## Adjusting biaxial strain in the (0001) plane to reach a target in-plane stress in ZnAu4 (R-3m)

The aim is to find the biaxial strain in the (0001) plane that brings the in-plane stress of ZnAu4 (R-3m) to -3.1 GPa, to within 0.3 GPa. Each run is a calculation with MACE-MPA-0 in MACE. Calculations are available only at -2.4, -1.2, +1.2 and +2.4 %.

Starting at +1.2 %, the result is 1.2 GPa.

So far the value is too high. It is known that more stretching needs more tensile stress, and this points to -2.4 % as the next setting. The calculation there gives -3.2 GPa.

That is close enough to the target of -3.1 GPa, and the search stops here.